# A chosen mean nearest-neighbour distance for CoNiSi4 (P4/mmm), reached by varying the pressure

At which pressure does the mean nearest-neighbour distance of CoNiSi4 (P4/mmm) reach 2.282 Å, within 0.002 Å? Calculations with PBEsol in VASP should answer this. Calculations can be done at 0, 1.5, 3 and 6 GPa and at no other setting.

A first run at 0 GPa comes out at 2.301 Å.

The value so far is too high. Since pressure usually brings the atoms closer together, the next setting to try is 3 GPa. It gives 2.289 Å.

The last two runs, joined by a straight line, point to about 4.8 GPa. So the next run is at 6 GPa, the nearest setting available, and it gives 2.278 Å.

The search ends without a match. The target of 2.282 Å falls between the results for 3 GPa and 6 GPa, two neighbouring settings, and neither result is close enough. 6 GPa comes nearest with 2.278 Å. Interpolating linearly puts the target at about 4.9 GPa.

For reference, the full set of runs in the order they were done:

```
pressure (GPa),mean nearest-neighbour distance (Å)
0,2.301
3,2.289
6,2.278
```